This entry searches 9 crystals of space group R3m for one with a minimum direct gap of 0.30 eV, allowing 0.05 eV. I calculate candidates in turn with LDA, using CP2K 2026.2.

Earlier calculations already give the mean nearest-neighbour distance for every candidate. These values are collected in the following table.

| candidate | mean nearest-neighbour distance (Å) |
|---|---|
| MgAlGa3CdS8 | 2.4212 |
| MgZnO2 | 1.9565 |
| InBi3Se3S3 | 2.7697 |
| Al2Ga3AsP4 | 2.3517 |
| MgAlGa3CdO8 | 1.9570 |
| Sb2Te2S | 2.8949 |
| MgAlGa3CdSe8 | 2.5571 |
| Al4Sb3As | 2.5628 |
| SnPbTeSe | 3.0095 |

Among crystals of space group R3m, the mean nearest-neighbour distance and the minimum direct gap have mostly moved in opposite directions in earlier results: where the mean nearest-neighbour distance is larger, the minimum direct gap is usually smaller. The search uses this as a guide. Starting with MgAlGa3CdS8, the minimum direct gap is 1.47 eV. Too high, so I pick Sb2Te2S, whose mean nearest-neighbour distance is larger at 2.8949 Å. Its result is 0.28 eV. That matches the target of 0.30 eV, and the search stops after two runs.